A crystal with a chosen density among crystals of two elements

Target: a density of 6.482 g/cm³, within 0.200 g/cm³. The candidates are 11 crystals of two elements. Their density is calculated one by one with PBE in VASP.

The table below gives the known mean atomic mass of each candidate.

| candidate | mean atomic mass (u) |
|---|---|
| Ga2S (C222) | 57.17 |
| CaOs (rock salt) | 115.15 |
| PdGe (I4/mmm) | 89.53 |
| Ge2As3 (P6/mmm) | 74.01 |
| BiS4 (P-43m) | 67.44 |
| Li2Rh (Fddd) | 38.93 |
| Si3P2 (P-3m1) | 29.24 |
| AlO2 (Pn-3m) | 19.66 |
| GaSe5 (P-62m) | 77.43 |
| La4H (Pm-3m) | 111.33 |
| Be2B3 (R-3c) | 10.09 |

Among crystals of two elements, a higher mean atomic mass mostly goes with a higher density. Earlier results show this. The choice of candidate follows from it.

The opening candidate is PdGe, with a result of 8.437 g/cm³. Too high. The next pick is BiS4, whose mean atomic mass is lower, at 67.44 u. The result is 4.762 g/cm³. A linear estimate from the last two results points to a mean atomic mass near 77.78 u. The closest candidate left is GaSe5, with 77.43 u. Its result is 5.794 g/cm³. No crystal was found. By the guiding rule, the mean atomic mass should lie between 77.43 u and 89.53 u. None of the remaining candidates has a mean atomic mass in that window. The nearest value was 5.794 g/cm³, for GaSe5. The target was 6.482 g/cm³.